### Which of the films with (001) faces has the wanted ionisation energy

Among 10 films with (001) faces, we want one with an ionisation energy of 7.534 eV, give or take 0.100 eV. The calculations use LAK in VASP and treat one candidate per run. The relaxation of the structures was carried out with PBEsol, before the calculations reported here.

The following table gives the band gap for each candidate, as obtained in earlier calculations.

| candidate | crystal structure | film | band gap (eV) |
|---|---|---|---|
| HfO2(001) | rutile | 4.8 Å | 2.834 |
| Sr3Zn2S5(001) | – | 15 Å, Zn at the surface | 0.811 |
| CdS(001) | rock salt | 10.8 Å | 1.166 |
| Ti5Se2O8(001) | – | 12 Å, Se at the surface | 0.770 |
| LiAlO2(001) | P4_12_12 | 4.7 Å | 4.019 |
| SnF2(001) | P4_12_12 | 10.2 Å | 3.148 |
| MgWO4(001) | P2/c | 4.9 Å | 5.011 |
| CsSbO2(001) | C2/c | 7.1 Å | 2.858 |
| Sr3Pb2S5(001) | – | 15 Å, Pb at the surface | 1.754 |
| NaAsF6(001) | – | 8 Å, F at the surface | 6.288 |

Among films with (001) faces, a larger band gap has mostly gone with a higher ionisation energy in earlier results, and the search uses this to choose the next candidate. The first candidate is SnF2(001), and its ionisation energy comes out as 5.622 eV. The target lies above this result, so the search continues with NaAsF6(001), which has a larger band gap of 6.288 eV. It yields 10.502 eV. A straight line through the last two results puts the target at a band gap of about 4.378 eV. Of the candidates left, LiAlO2(001) comes nearest (4.019 eV), and it gives 6.431 eV. A linear estimate based on the last two results points to a band gap of about 4.634 eV. The nearest candidate still available is MgWO4(001), with 5.011 eV. It gives 8.205 eV. After four runs, the workflow stops without finding a suitable crystal. The earlier results and the search rule point to a band gap between 4.019 eV and 5.011 eV. No candidate left to try lies in that interval, and the nearest value we obtained was 8.205 eV, for MgWO4(001).